## Selection of a crystal with a target minimum direct gap from crystals that contain antimony

Calculations with PBEsol+D3 in PySCF 2.15.1 are used to identify which of 9 crystals that contain antimony has a minimum direct gap of 2.378 eV, within 0.040 eV. The candidates are treated one at a time. All values refer to crystal structures that had been relaxed with PBEsol in an earlier step. Prior to the search, the mean atomic mass of each candidate is known. These values are given below.

```
candidate     structure  mean atomic mass (u)
KZnSb             P-6m2                    75
AlSb        zinc blende                    74
Li3Sb             Fm-3m                    36
Rb3Sb             Fm-3m                    95
K4AgAuSbAs           Cm                    82
K3Sb              Fm-3m                    60
Al4SbAs3           Pmm2                    57
AlBSbAs             R3m                    59
BiSbTe2S             Pm                   124
```

The choice is guided by earlier results for crystals that contain antimony, in which those with a higher mean atomic mass mostly have a smaller minimum direct gap.

1. The search begins with AlBSbAs, which gives 1.252 eV.
2. As the value falls short of the target, the next candidate is chosen with a lower mean atomic mass. This is Li3Sb (36 u), which yields 2.370 eV.

The search is complete, since this crystal meets the target, 2.378 eV.